**Finding the biaxial strain in the (100) plane that gives W2MoSi5Ge (Cm) a target mean nearest-neighbour distance**

The question is which biaxial strain in the (100) plane brings the mean nearest-neighbour distance of W2MoSi5Ge (Cm) to 2.576 Å within 0.001 Å. I calculate this with MACE-MPA-0 in MACE. Only the settings 0, +1, +2 and +3 % can be calculated here.

I start at 0 %, which gives 2.602 Å. At the extreme setting used first, the computed value is too high. The remaining settings lie on a single side, and +1 % is taken next. It gives 2.597 Å.

Still short of the target, though on the right track, I continue to +3 % and obtain 2.576 Å. This is within the tolerance, so I stopped after three runs.